This section asks one question. What pressure gives GeBiSbTe4 (I-4m2) a lattice parameter c of 11.98 Å, within 0.01 Å? Runs with PET-OMat-S in UPET settle it. The available settings are 0, 0.5, 1 and 2 GPa. No others can be used.

First, a run at 0 GPa. It gives 12.10 Å.

The current result is too high. Because pressure usually shortens the lattice parameters, the search turned to 0.5 GPa, which gave 12.04 Å.

The last two runs suggest, on a straight line, about 1.00 GPa. So the next run is at 1 GPa, the nearest setting. It gives 11.98 Å.

The value falls within the tolerance. The search took three runs in all.

The runs are collected below in the order in which they were done.

| pressure (GPa) | c (Å) |
|---|---|
| 0 | 12.10 |
| 0.5 | 12.04 |
| 1 | 11.98 |